# Matching a set ionisation energy within films with (11-20) faces that contain arsenic

Question: which of 15 films with (11-20) faces that contain arsenic has an ionisation energy of 5.42 eV, within 0.07 eV? We calculate the ionisation energy with r2SCAN in VASP, one candidate at a time.

Earlier calculations give the mean nearest-neighbour distance for each candidate, as follows.

| candidate | crystal structure | film | mean nearest-neighbour distance (Å) |
|---|---|---|---|
| Al2GaAsP2(11-20) | P3m1 | 3.9 Å | 2.3032 |
| Ga2In3Sb2As3(11-20) | R3m | 6.5 Å | 2.5862 |
| AlGa2As3(11-20) | P3m1 | 4.0 Å | 2.3879 |
| AlGaSbAs(11-20) | R3m | 6.3 Å | 2.4947 |
| AlGa4Sb2As3(11-20) | R3m | 4.1 Å | 2.4618 |
| Al3AsPN(11-20) | P3m1 | 7.3 Å | 2.1001 |
| Al3InBAs5(11-20) | R3m | 7.9 Å | 2.3403 |
| InAs(11-20) | wurtzite | 8.6 Å | 2.6164 |
| CaAgAs(11-20) | P6_3/mmc | 11.1 Å | 2.7154 |
| GaIn2Sb2As(11-20) | P3m1 | 8.8 Å | 2.6453 |
| Al5As3P2(11-20) | R3m | 5.9 Å | 2.3828 |
| In3AsPN(11-20) | P3m1 | 4.0 Å | 2.3027 |
| BaAgAs(11-20) | P6_3/mmc | 4.6 Å | 2.7781 |
| GaAlAs2(11-20) | R3m | 10.1 Å | 2.4372 |
| PdAs2O6(11-20) | P-31m | 9.8 Å | 1.8213 |

Earlier results for films with (11-20) faces that contain arsenic show that those with a larger mean nearest-neighbour distance mostly have a lower ionisation energy. That guides the choice here. The first run, for BaAgAs(11-20), gives 3.44 eV. Since that is too low, we pick a crystal with a smaller mean nearest-neighbour distance, namely Al3AsPN(11-20) at 2.1001 Å. It gives 5.51 eV. Since that is too high, we pick a crystal with a larger mean nearest-neighbour distance, namely In3AsPN(11-20) at 2.3027 Å. It gives 5.57 eV. The result for In3AsPN(11-20) moved away from the target, against the rule of thumb. So the mean nearest-neighbour distance is not all that counts. The search goes on. Since that is too high, we pick a crystal with a larger mean nearest-neighbour distance, namely Al5As3P2(11-20) at 2.3828 Å. It gives 5.64 eV. Al5As3P2(11-20) moves us away from the target instead of toward it. The mean nearest-neighbour distance alone does not settle it. We go on searching. Since that is too high, we pick a crystal with a larger mean nearest-neighbour distance, namely AlGa4Sb2As3(11-20) at 2.4618 Å. It gives 5.37 eV. So this is the crystal we were looking for.